Crystals of space group P4/nmm: picking a crystal by its maximum zone-centre phonon frequency without LO shift

Among 10 crystals of space group P4/nmm, you look for a maximum zone-centre phonon frequency without LO shift of 550.58 cm⁻¹, with a tolerance of 10.00 cm⁻¹. The calculations run one by one in UPET 0.3.1 with PET-OMAD-S. Earlier calculations give the bulk modulus for every candidate. We collect these values in the following table.

```
candidate,bulk modulus (GPa)
KNaTe,16.42
HfGeTe,98.28
TaNbC2,290.22
RbCdSb,20.41
BaAgTeF,44.55
SrClF,52.83
SrBrF,42.85
Mg2Ge,49.41
TaSiBi,120.54
TiWN,215.49
```

For crystals of space group P4/nmm, previous calculations show that bulk modulus and maximum zone-centre phonon frequency without LO shift mostly rise together. A higher bulk modulus thus points to a higher maximum zone-centre phonon frequency without LO shift, and we choose accordingly.

1. The search begins with BaAgTeF. The calculation yields a maximum zone-centre phonon frequency without LO shift of 225.66 cm⁻¹.
2. The result lies below the target. You move to a higher bulk modulus and pick TiWN (215.49 GPa), which yields 551.86 cm⁻¹.

The value is close enough to 550.58 cm⁻¹, so this crystal is the answer.